Calculations with PBE+D3(BJ) in VASP are used to determine the strain along [010] under uniaxial stress at which the density of W2Mo2SeS7 (Pm) equals 6.83 g/cm³, within a tolerance of 0.01 g/cm³. Only the settings -3, -2, -1 and 0 % can be used in the calculations.

The run at 0 % serves as a starting point and gives 6.76 g/cm³. Because the current value is too low and stretching a crystal usually lowers its density, the setting is moved accordingly. The run at −2 % gives 6.85 g/cm³. The target lies between the results at −2 % and 0 %, so the next run is made at −1 %, between them. It gives 6.80 g/cm³. Although the target of 6.83 g/cm³ lies between the results for −2 % and −1 %, which are adjacent among the available settings, neither is close enough. Setting −2 % comes closest, with 6.85 g/cm³. Interpolating linearly, the target would be reached at about −1.6 %.